**Maximum zone-centre phonon frequency without LO shift of LiNbO3 (R3c) as a function of biaxial strain in the (0001) plane**

The question here is at which biaxial strain in the (0001) plane the maximum zone-centre phonon frequency without LO shift of LiNbO3 (R3c) reaches 900.0 cm⁻¹, within 1.0 cm⁻¹. We answer it with calculations using LDA in VASP 6.6.1. Calculations are available only at the following settings: -3, -1.5, 0, +1.5 and +3 %.

We start at +3 %, which gives 880.0 cm⁻¹.

The first run was made at an extreme setting, and the result was below the target. Only one side of the range is left to try. With 0 % the value is 890.2 cm⁻¹.

A straight line through the two latest points meets the target at roughly -2.9 %, so the next run is at the nearest available setting, -3 %. It yields 902.3 cm⁻¹.

The runs at -3 % and 0 % fall on either side of the target. A run at -1.5 %, in between, gives 895.9 cm⁻¹.

For the settings available, 900.0 cm⁻¹ cannot be hit. It lies between the results of the neighbouring settings -3 % and -1.5 %, and neither is within the tolerance. The nearest result is 902.3 cm⁻¹, from -3 %. Drawing a straight line between the two gives about -2.5 % for the target.